Screening crystals that contain selenium for mean nearest-neighbour distance

This section identifies which of 12 crystals that contain selenium has a mean nearest-neighbour distance of 2.524 Å, within 0.020 Å. The mean nearest-neighbour distance is calculated for one candidate at a time with PW91 in SIESTA.

For each candidate, the mean atomic mass is available in advance:

| candidate | mean atomic mass (u) |
|---|---|
| AuBiTeSe (R3m) | 153 |
| MgPb2TeSe2 (Imm2) | 121 |
| Cr2TeSe (P-3m1) | 78 |
| Sn2SeS (R-3m) | 87 |
| PdSe2 (Pa-3) | 88 |
| Sr2TiNbSe6 (P4/mmm) | 79 |
| Be2HgSeS2 (Imm2) | 60 |
| Mg5SeS4 (R3m) | 33 |
| Mg5Zn3Se8 (R3m) | 59 |
| Na4Au2SeC (Amm2) | 72 |
| Zn5SeS4 (R3m) | 53 |
| Ti2P4Se (P-6m2) | 43 |

In earlier work on crystals that contain selenium, crystals with a higher mean atomic mass were mostly found to have a larger mean nearest-neighbour distance. The search uses this tendency to select candidates.

1. For the first candidate, Sr2TiNbSe6, the calculation gives 2.726 Å.
2. A result above the target calls for a crystal with a lower mean atomic mass. The next candidate, Zn5SeS4 (53 u), gives 2.358 Å.
3. Following a straight line through the two most recent results leads to a mean atomic mass near 65 u. The next candidate is therefore Be2HgSeS2, at 60 u, giving 2.213 Å.
4. The calculation for Be2HgSeS2 contradicts the rule of thumb, moving the result away from the target. Other factors besides the mean atomic mass play a role, and the search continues. Since the result is too low, Cr2TeSe is chosen next for its higher mean atomic mass (78 u). Its calculation yields 2.777 Å.
5. A straight line through the last two results places the target at a mean atomic mass of about 70 u. Of the remaining candidates, Na4Au2SeC comes closest (72 u) and gives 2.526 Å.

The result matches the target of 2.524 Å within the tolerance, so this is the crystal that was looked for.